**A step-by-step search among crystals that contain magnesium for a target minimum direct gap**

Here is our question. Which of 12 crystals that contain magnesium has a minimum direct gap of 1.9 eV, within 0.1 eV? We calculate the minimum direct gap for one candidate at a time, using HSE06@PBE in GPAW. Before these calculations, the structures were relaxed. The method used for that step was LDA. Here are the candidates with their mean atomic mass. These values are known in advance.

```
candidate        mean atomic mass (u)
Mg3ZnSe4 (P3m1)                  56.8
MgF2 (Pa-3)                      20.8
Mg3ZnO4 (P3m1)                   25.3
MgPbTeSe (P3m1)                 109.5
Mg3ZnS4 (P3m1)                   33.3
Mg3Zn5O8 (Amm2)                  33.0
Mg2HgSeS2 (Cm)                   65.4
MgO (P6_3/mmc)                   20.2
MgZnO2 (R-3m)                    30.4
Mg2CdO3 (P-3m1)                  34.8
MgSiP2 (Pna2_1)                  28.6
MgO (P4_2/mnm)                   20.2
```

For crystals that contain magnesium, a higher mean atomic mass mostly goes with a smaller minimum direct gap. Earlier results show this. It helps us pick the next candidate. First we calculate Mg2CdO3. The result is 4.0 eV. This result is too high. So we pick a crystal with a higher mean atomic mass. We choose Mg2HgSeS2, whose mean atomic mass is 65.4 u. It gives 2.7 eV. The target is lower than this. We move to a crystal with a higher mean atomic mass. That is MgPbTeSe, at 109.5 u. The result is 1.9 eV. Here we have found the crystal we were looking for. No more candidates need checking.